**Finding the biaxial strain in the (001) plane that gives Co2B (I4/mcm) a chosen mean nearest-neighbour distance**

Here the task is to find the biaxial strain in the (001) plane that brings the mean nearest-neighbour distance of Co2B (I4/mcm) to 2.1091 Å, with a tolerance of 0.0010 Å. The runs are done with PBE in VASP 6.6.1. My calculations are limited to the following settings: -1.5, 0, +1.5 and +3 %.

Starting at +3 %, I find 2.1277 Å. The value so far is too high. Since stretching a crystal usually moves its atoms apart, I move to 0 %, which gives 2.1262 Å. That moved in the right direction, though not far enough. The next run is at -1.5 %, further on, and gives 2.1085 Å. That meets the target 2.1091 Å within the tolerance, and I stop.